To find the strain along [0001] under uniaxial stress giving HfZn2SnO6 (R3) a volume per atom of 11.763 Å³ (tolerance 0.004 Å³), a series of PBE calculations was run in VASP. Runs are limited to -1.5, -1, -0.5 and 0 %.

At 0 %, the calculated value is 11.821 Å³.

The current result is too high. Since stretching a crystal usually gives it more volume, the next run uses -1 %, on the side this indicates. It gives 11.761 Å³. This meets the target of 11.763 Å³ within the tolerance, and the search stops here.